# A search through films with (11-20) faces for a given surface energy

Among 13 films with (11-20) faces, the search looks for one whose surface energy comes to 2.990 J/m², give or take 0.080 J/m², calculating candidates one by one with PET-MAD-S 1.6 in UPET 0.3.1.

Earlier calculations already provide the mean nearest-neighbour distance of each candidate, listed in the table below.

| candidate | crystal structure | film | mean nearest-neighbour distance (Å) |
|---|---|---|---|
| Ag2F(11-20) | CdI2 type | 4.6 Å | 2.3990 |
| LiMoO2(11-20) | R-3m | 5.5 Å | 1.9730 |
| WSi2(11-20) | P6_222 | 7.6 Å | 2.5224 |
| CuPt(11-20) | R-3m | 6.8 Å | 2.5604 |
| CdHgTeSe(11-20) | P3m1 | 6.8 Å | 2.6695 |
| Mo2N(11-20) | R-3m | 4.3 Å | 1.9518 |
| Si2Ge2SnC(11-20) | P3m1 | 3.8 Å | 2.1162 |
| PtTe(11-20) | R-3m | 5.9 Å | 2.5901 |
| Cs2PdC2(11-20) | P-3m1 | 8.6 Å | 2.1471 |
| CdPbSeS(11-20) | P3m1 | 6.1 Å | 2.6015 |
| RbLaS2(11-20) | R-3m | 8.5 Å | 2.8917 |
| TaMoCN(11-20) | P3m1 | 8.8 Å | 2.0885 |
| CuAuSn2(11-20) | P-3m1 | 8.6 Å | 2.6514 |

In earlier calculations on films with (11-20) faces, a larger mean nearest-neighbour distance has mostly been accompanied by a lower surface energy, which gives the search a sensible direction.

First in line is Cs2PdC2(11-20), with a calculated surface energy of 0.315 J/m². Since the value is below the target, the search moves to a crystal with a smaller mean nearest-neighbour distance, namely Mo2N(11-20) (1.9518 Å), which gives 3.003 J/m². This is within the tolerance of the target value, so this crystal is the answer.